Among 9 crystals of space group P6_3mc, we look for a crystal whose c-axis thermal expansion coefficient at 300 K equals 27.15 ×10⁻⁶/K within 1.00 ×10⁻⁶/K. Each candidate is calculated in turn with PBEsol in VASP.

Earlier calculations provide the bulk modulus for every candidate, as the following table shows.

```
candidate	bulk modulus (GPa)
NaSnN	58
NaSnP	34
KSnSb	23
KSnAs	28
KSnP	31
HgS	60
ZnS	79
NaSnAs	29
SiC	222
```

Earlier results for crystals of space group P6_3mc show that those with a higher bulk modulus mostly have a smaller c-axis thermal expansion coefficient at 300 K, and this trend guides the choice among the candidates. We start with NaSnAs, whose c-axis thermal expansion coefficient at 300 K comes out at 29.00 ×10⁻⁶/K. Since the result is too high, the next candidate has a higher bulk modulus. For NaSnP (34 GPa), we obtain 27.67 ×10⁻⁶/K. With this result, the search finds the crystal that matches the target of 27.15 ×10⁻⁶/K.